Among 13 crystals of space group P-6m2 that contain iridium, a crystal with a mean nearest-neighbour distance of 2.650 Å, within 0.007 Å, is sought. Each candidate is calculated in turn with PET-OMAD-S using UPET.

Each candidate is listed below with its mean atomic mass, which is already known.

```
candidate  mean atomic mass (u)
Al3Ir                     68.29
PdIr                     149.32
Ga6AgIr                   89.80
Al3Cu3Ir2                 82.00
TaNbIr6                  178.40
GaIr2As                  132.27
GaIr2Sb                  143.98
GaIr2Bi                  165.79
NbIr6W                   178.76
GaIr2Sn                  143.22
Pt6RhIr                  183.20
Cu6PtIr3                 115.30
CuIr3                    160.05
```

The choice of candidates follows a trend seen in earlier results for crystals of space group P-6m2 that contain iridium, where a higher mean atomic mass mostly goes with a larger mean nearest-neighbour distance.

First, TaNbIr6 is calculated. Its mean nearest-neighbour distance is 2.721 Å. The value lies above the target, so GaIr2Sb, whose mean atomic mass is lower at 143.98 u, is calculated next. It gives 2.601 Å. The linear estimate from the last two results is a mean atomic mass of about 158.03 u. CuIr3, with 160.05 u, is the nearest remaining candidate. Its result is 2.650 Å. The search ends here, since this crystal meets the target within the tolerance.